# Matching a set surface energy within a group of films that contain sulfur

We search 11 films that contain sulfur for a surface energy of 1.016 J/m², within 0.030 J/m². Each candidate needs its own calculation. These use LDA in GPAW. Previous calculations provide the mean nearest-neighbour distance for all candidates. They are listed in the following table.

```
candidate	crystal structure	film	mean nearest-neighbour distance (Å)
NaAlSeS(11-20)	R3m	12.6 Å	2.4567
K2S(111)	antifluorite	4.2 Å	3.1091
BeGaAgS3(100)	P-1	14.6 Å	2.1678
Pt3Se4S2(010)	Cm	3.7 Å	2.2838
CuAsS(100)	Pnma	5.6 Å	2.2049
MgS(10-10)	wurtzite	7.0 Å	2.3438
CdS(001)	rock salt	16.2 Å	2.6346
PdPtSe2S2(010)	P2_1/c	11.1 Å	2.2744
Pt2TeSeS2(010)	Cm	5.6 Å	2.3770
Ge5Te4S(010)	Cm	4.1 Å	2.6298
LiAgS(100)	Cmcm	9.0 Å	2.3467
```

Earlier results for films that contain sulfur show a trend. Those with a larger mean nearest-neighbour distance mostly have a lower surface energy. We use this to choose the next candidate.

NaAlSeS(11-20) is calculated first. Its surface energy is 0.605 J/m².

The last result is too low. We therefore try BeGaAgS3(100), whose mean nearest-neighbour distance of 2.1678 Å is smaller. This gives 1.009 J/m².

The tolerance is met. We have found the crystal we were looking for.